## Which strain along [1-100] under uniaxial stress gives Zr3Hf2N5 (R-3m) the mean nearest-neighbour distance we want?

I want the mean nearest-neighbour distance of Zr3Hf2N5 (R-3m) to come to 2.2390 Å, within 0.0010 Å, and I search for the strain along [1-100] under uniaxial stress that achieves this with PBEsol calculations in VASP 6.6.1. I can only run the calculations at -2.4, -1.2, 0, +1.2 and +2.4 %, so the answer must be picked from these settings.

The first calculation is at 0 %. It gives 2.2480 Å. The value so far is too high. Since stretching a crystal usually moves its atoms apart, I know which side to search on, and I try -1.2 % next. It gives 2.2383 Å. This is within the tolerance of the target, so I stop here after two runs. By interpolation between runs, the setting for exactly 2.2390 Å is about -1.11 %.